## Setting the volume per atom of LaNdCo10 (Pmmm) by biaxial strain in the (100) plane

Which biaxial strain in the (100) plane gives LaNdCo10 (Pmmm) a volume per atom of 14.28 Å³? A deviation of up to 0.01 Å³ is accepted. The volume per atom is calculated with MACE-MPA-0 in MACE. The choice of setting is limited to -1.5, -1, -0.5 and 0 %.

Start at 0 %. This gives 14.45 Å³.

So far the result is too high. We know that stretching a crystal usually gives it more volume. That points to -1 %, which gives 14.29 Å³. This is within the tolerance. The search ends.